## The minimum direct gap of crystals of space group Pm: finding a suitable crystal

The problem is to find which of 9 crystals of space group Pm has a minimum direct gap of 2.8 eV, within 0.1 eV. The minimum direct gap is calculated with LAK in VASP 6.6.1, for one candidate at a time. Before these calculations, the structures were relaxed with a different method, r2SCAN.

Each candidate's mean atomic mass is known already, and the table below lists it.

| candidate | mean atomic mass (u) |
|---|---|
| Mg3Zn5S8 | 41 |
| Si3Ge2SnC2 | 47 |
| Hf2WSiO8 | 58 |
| In8As5P3 | 87 |
| ZrZnAl2N4 | 33 |
| Sc2Al3B3N8 | 20 |
| Mg3Zn5O8 | 33 |
| TaNb2VO10 | 41 |
| Cd4Te2SeS | 102 |

Among crystals of space group Pm, a higher mean atomic mass has mostly gone together with a smaller minimum direct gap in earlier results. We use this tendency to choose among the candidates.

Starting with Mg3Zn5O8, we obtain 2.3 eV. As the result is too low, we proceed to Sc2Al3B3N8, whose mean atomic mass of 20 u is lower. The calculation gives 2.8 eV. This meets the requirement, and the search is complete after two runs.